**Finding the strain along [010] under uniaxial stress that gives FeCoNiPd (Pmmm) a wanted uniaxial stress**

At which strain along [010] under uniaxial stress does the uniaxial stress of FeCoNiPd (Pmmm) reach -1.68 GPa, within 0.20 GPa? To answer this, calculations with EAM in LAMMPS are run at several settings. In answering it, we can draw only on calculations at -3, -1.5, +1.5 and +3 %, the settings at which runs are possible.

We begin at -1.5 %, where the calculation yields -0.98 GPa.
The result up to this point is too high. It is known that more stretching needs more tensile stress, so the setting has to be shifted accordingly, and with -3 % the calculation gives -1.68 GPa.
With this result inside the tolerance, the search stops, having taken two runs in total.